**Tuning the uniaxial stress of Zr2Hf3N5 (R-3m) by adjusting the strain along [010] under uniaxial stress**

Our target is a uniaxial stress of -10.65 GPa for Zr2Hf3N5 (R-3m), within 1.00 GPa, and the setting to vary is the strain along [010] under uniaxial stress. Each run is a PBE calculation in VASP 6.6.1. Only certain settings are open to the calculations here, namely -3, -1.5, +1.5 and +3 %.

A first calculation at +1.5 % comes out at 5.39 GPa. At this point the value is too high. It is well established that more stretching needs more tensile stress, so -3 % is the sensible next step. It gives -11.32 GPa.

That is within the tolerance, so the search stops here. Between the runs, an interpolation puts exactly -10.65 GPa at about -2.82 %.